We have 15 films that contain titanium and want the one whose density of states near the Fermi level is 1.098 states/eV per atom, give or take 0.030 states/eV per atom. Each candidate is calculated separately with PBEsol in VASP 6.6.1. Here are the mean nearest-neighbour distances of the candidates, taken from calculations done before:

```
candidate       crystal structure                     film  mean nearest-neighbour distance (Å)
Ti2TaW3(11-20)               P3m1                    6.7 Å                               2.6676
Ti2Mo2CN3(100)               Imm2                    5.7 Å                               2.0150
TiAl5AgW2(010)               Fmm2                   13.5 Å                               2.6170
TiNbRu2(110)               P4/mmm                    6.5 Å                               2.6226
Ti5Si2Ge8(010)                  –  11 Å, Si at the surface                               2.5865
TiCu(001)                  P4/nmm                   17.5 Å                               2.5585
Ti2AlCu(110)                 Pmmm                    9.2 Å                               2.6148
Ti2AlC(11-20)            P6_3/mmc                    7.6 Å                               2.2076
Ti2NbCN2(001)                Immm                   13.7 Å                               2.0936
TiAl2Ru2(001)                   –  14 Å, Ti at the surface                               2.5353
Ti8CN3(100)                  Cmmm                   10.4 Å                               2.0389
HfTiN2(010)                  Pmmn                    4.4 Å                               2.1134
Ti2AlMo(110)              Heusler                    6.7 Å                               2.6555
TiPdSi2(010)               Pmc2_1                   14.3 Å                               2.4268
Ti7C2N5(001)                 C2/m                   13.2 Å                               2.0303
```

Looking at earlier results for films that contain titanium, the ones with a larger mean nearest-neighbour distance mostly show a higher density of states near the Fermi level, so the mean nearest-neighbour distance serves as a guide in the choice. For TiAl5AgW2(010), the first one tried, the density of states near the Fermi level is 0.703 states/eV per atom. We are below the target, so I chose Ti2AlMo(110), which has a larger mean nearest-neighbour distance (2.6555 Å). The calculation gives 1.115 states/eV per atom. So this crystal is the one, found after two runs.